Finding the biaxial strain in the (0001) plane that sets the strain normal to the plane of ZnS (P6_3mc)

We seek the biaxial strain in the (0001) plane that brings the strain normal to the plane of ZnS (P6_3mc) to −0.8 %. The tolerance is 0.1 %. Calculations use PBEsol in GPAW. Calculations are available only at -1.6, -0.8, +0.8 and +1.6 %.

The search begins at +0.8 %, with a result of −0.5 %.

The current result is too high. It is known that a crystal that is stretched in a plane usually gets thinner across it. The search therefore moves to +1.6 %, which gives −1.0 %.

Results for +0.8 % and +1.6 % enclose the target of −0.8 %. These settings are neighbours, and both miss the tolerance. The best result is −1.0 %, for +1.6 %. Interpolating linearly gives an estimate of about +1.28 %.